# Finding the pressure that gives GaCuO2 (R-3m) a target mean nearest-neighbour distance

At what pressure does GaCuO2 (R-3m) reach a mean nearest-neighbour distance of 1.8691 Å, to within 0.0010 Å? To find out, we run vdW-DF-cx calculations in SIESTA at several settings. The set of settings that can be run is fixed to 0, 2.5, 5 and 10 GPa.

Running at 0 GPa first, we obtain 1.8986 Å. We know that pressure usually brings the atoms closer together. With the current value too high, the workflow steps to 5 GPa and obtains 1.8829 Å. A straight line through the last two runs reaches the target at about 9.4 GPa. The nearest available setting is 10 GPa, which gives 1.8687 Å. This meets the target within the tolerance. The search took three runs in total.